Among 12 crystals that contain cobalt, we look for one whose density comes to 3.9 g/cm³, allowing 0.3 g/cm³. The density is obtained with MACE-MPA-0 in MACE, candidate by candidate.

Already available for all candidates is the mean atomic mass, listed in the following table.

```
candidate              mean atomic mass (u)
Sr4CoCuN4 (C2/m)                       52.9
NbCo4Mo (C2/m)                         70.8
CoNi3Cu2Sn6 (P-3m1)                    89.5
FeCoNi2B4 (Pmm2)                       34.4
Co3NiRu4 (P4/mmm)                      80.0
Lu2ZrCoO6 (Fm-3m)                      59.6
Ta3Co2Cu (P4/mmm)                     120.7
HfCoBi (half-Heusler)                 148.8
LiCoF4 (P2_1/c)                        23.6
CoNi2Ru2Si10 (Imm2)                    44.0
CoNi (Pmmn)                            58.8
CoCO3 (R-3c)                           23.8
```

In the search that follows, one guide is the trend seen earlier for crystals that contain cobalt: where the mean atomic mass is higher, the density is mostly higher as well. For CoNi3Cu2Sn6, the first candidate, the calculation gives 8.3 g/cm³. Since the value exceeds the target, the search moves to FeCoNi2B4, whose mean atomic mass of 34.4 u is lower. Its result is 7.3 g/cm³. This is too high, so a crystal with a lower mean atomic mass comes next: LiCoF4, with 23.6 u. It gives 3.4 g/cm³. A linear estimate from the two latest results places the target near a mean atomic mass of 25.0 u. Among the remaining candidates, CoCO3 (23.8 u) is closest, and its result is 4.0 g/cm³. This crystal is the one sought, and the search ends after four runs.